We search 11 crystals that contain aluminium for a minimum direct gap of 2.7 eV, within 0.2 eV, running r2SCAN in GPAW 26.7.0 on a single candidate at each step.

For each candidate, earlier calculations supply the formation energy, shown in the table that follows.

```
candidate   structure  formation energy (eV/atom)
GaAlSb2        Pmc2_1                      -0.248
Y2Sc3Al3N8         Cm                      -1.637
LuScAl2O6       Fm-3m                      -3.243
AlGaSbAs         P3m1                      -0.327
AlIn3As2P2         C2                      -0.463
ScAl2InS6          Cm                      -1.331
YAlO3            R-3c                      -3.602
AlIn7As8         Pmm2                      -0.420
ZnAlInO4         Imma                      -2.239
Zn2Al3InO8       R-3m                      -2.538
KAlF4           I-4m2                      -3.487
```

Among crystals that contain aluminium, a higher formation energy mostly goes with a smaller minimum direct gap, according to earlier results. The search uses this to choose among the candidates.

A calculation on ScAl2InS6 opens the search and returns 1.9 eV.

Too low, so we turn to Y2Sc3Al3N8, whose formation energy of -1.637 eV/atom is lower. It gives 1.6 eV.

For Y2Sc3Al3N8, the rule of thumb fails: the result moves away from the target. The formation energy is therefore only a rough guide, and we keep searching. To bring the result up toward the target, we choose a lower formation energy: ZnAlInO4 with -2.239 eV/atom, giving 2.8 eV.

The search therefore ends with this crystal as the one sought.